## Finding the biaxial strain in the (0001) plane that gives GaIn3Te2Se2 (P3m1) a set strain normal to the plane

The task is to set the biaxial strain in the (0001) plane so that the strain normal to the plane of GaIn3Te2Se2 (P3m1) is -0.6 %, give or take 0.1 %. We use PBE+D3(BJ) calculations in VASP. The runs are limited to -1.6, -0.8, +0.8 and +1.6 %.

The first run is at +1.6 %. It gives -1.2 %. It is known that a crystal that is stretched in a plane usually gets thinner across it. The current value is too low, so the next setting was -0.8 %. This run gave 0.6 %. From the last two runs, a straight line puts the target near +0.80 %. We use +0.8 %, which is nearest. This gives -0.6 %. This result is within the tolerance. The search took three runs in total.